The minimum direct gap of 8 crystals that contain strontium is calculated one by one with LDA+U in Quantum ESPRESSO 7.5 until one comes within 0.06 eV of 1.30 eV. Before these calculations, the structures were relaxed with PBEsol. The mean atomic mass of each candidate is already known and is listed below.

```
candidate	structure	mean atomic mass (u)
Sr2ZrTiO6	P4mm	41.0
Sr2ZrTiO6	P4/mmm	41.0
Sr2HfTiO6	P4/mmm	49.8
BaSrPb2O6	Imm2	73.5
Sr2HfPbO6	P4/mmm	65.7
BaSrTi2O6	I4mm	41.7
Sr2ZrTiO6	I4/m	41.0
BaSrTi2O6	Pmm2	41.7
```

Since earlier results for crystals that contain strontium show that those with a higher mean atomic mass mostly have a smaller minimum direct gap, the mean atomic mass of each candidate offered a guide to where its minimum direct gap would lie. BaSrTi2O6 (I4mm) is calculated first. Its minimum direct gap is 2.23 eV. With the value too high, a candidate with a higher mean atomic mass follows. Sr2HfTiO6, whose mean atomic mass is 49.8 u, gives 2.44 eV. Against the rule of thumb, Sr2HfTiO6 took the result further from the target. The mean atomic mass is therefore not all that matters, and the search proceeds. With the value too high, a candidate with a higher mean atomic mass follows. Sr2HfPbO6, whose mean atomic mass is 65.7 u, gives 1.29 eV. With a value of 1.29 eV, Sr2HfPbO6 meets the target of 1.30 eV, after three runs in total.